### Search among crystals of space group I-42d for a given formation energy

The aim was to find which of 10 crystals of space group I-42d had a formation energy of −2.0724 eV/atom, within 0.0400 eV/atom. The formation energy was calculated with SevenNet-0 in SevenNet, one candidate at a time.

Earlier calculations had already given the mean nearest-neighbour distance of every candidate. These values were as follows.

| candidate | mean nearest-neighbour distance (Å) |
|---|---|
| MgSnAs2 | 2.647 |
| LiGaS2 | 2.340 |
| Zn2SiO4 | 1.751 |
| ZnSnO2 | 2.109 |
| TlCuSe2 | 2.514 |
| BeGeN2 | 1.802 |
| CdSiAs2 | 2.473 |
| BeSnP2 | 2.280 |
| MgGeAs2 | 2.514 |
| GaAgSe2 | 2.515 |

In earlier results for crystals of space group I-42d, those with a larger mean nearest-neighbour distance had mostly shown a higher formation energy. The candidates were selected on this basis. Calculation began with BeGeN2, whose formation energy came out at −0.6840 eV/atom. The result exceeded the target, and Zn2SiO4, whose mean nearest-neighbour distance was 1.751 Å, was chosen for its smaller mean nearest-neighbour distance. It gave −2.0593 eV/atom. This crystal met the tolerance, and the search stopped after two runs.